## Finding the pressure that gives Ge5Se3S2 (C2/m) a chosen volume per atom

For Ge5Se3S2 (C2/m), the aim is a volume per atom of 20.222 Å³, within 0.020 Å³. The pressure is varied, and each setting is calculated with PBEsol in VASP. Runs can be carried out at 0, 0.5, 1 and 1.5 GPa, and at no other setting.

The search begins at 0.5 GPa, which yields 20.351 Å³. Because pressure lowers the volume per atom, the search can respond to a value that is too high in a definite way. It continues with 1 GPa. That run gives 20.214 Å³. This result is within the tolerance. No further run is needed. An interpolation between the runs places the exact value of 20.222 Å³ near 0.971 GPa.